### Tuning the band gap of TiO2 (I4_1/amd) by biaxial strain in the (001) plane

For TiO2 (I4_1/amd), the question was at which biaxial strain in the (001) plane its band gap would equal 4.83 eV, to within 0.02 eV. Runs with PBE0 in Quantum ESPRESSO were made to answer it. Prior to these calculations, PBEsol had been used to relax the crystal structures. Runs were possible at -3, -2, -1 and 0 % and at no intermediate or further settings.

At 0 %, the first run gave 4.44 eV. Since the first run was at the limit of the range and gave too low a value, every remaining candidate lay on one side of it. The following run used −1 % and returned 4.56 eV. Drawing a straight line through the last two results placed the target near −3.3 %. The closest setting available was −3 %, and it gave 4.83 eV. The search was therefore finished, having reached 4.83 eV within the tolerance.